Among 12 crystals of four elements, one with a minimum direct gap of 3.3 eV is sought, within 0.2 eV. The candidates are calculated one by one with PBEsol in GPAW. The structures used here come from an earlier relaxation with PBE.

The mean atomic mass is already known for each candidate. It is listed below.

```
candidate   structure  mean atomic mass (u)
Si2SnCO8           P3                    26
Cs2TlBiBr6      Fm-3m                   116
LuYSc2O6           Pm                    45
Y2SiGeO7           Cm                    36
TiZn2SnO6        C2/m                    39
AlIn3SbP3        Pmm2                    73
KNaTa2O6       P4/mmm                    52
Sr2TaBiO6        Pmm2                    66
Zn3TeSeS         P3m1                    72
ScAl2BN4           Pm                    21
YTaPb2O6         Amm2                    78
ZrSiGeO6           P2                    32
```

The choice of candidate relies on earlier results for crystals of four elements. In those results, the minimum direct gap is mostly smaller where the mean atomic mass is higher.

The first candidate is Y2SiGeO7. Its minimum direct gap comes out as 4.3 eV.

The result is above the target. The next candidate should have a higher mean atomic mass. That is KNaTa2O6, at 52 u, which gives 2.3 eV.

From a straight line through the last two results, the mean atomic mass should be about 44 u. LuYSc2O6, with 45 u, is the nearest one left. It gives 3.2 eV.

This crystal reaches 3.3 eV within the tolerance. The search stops here.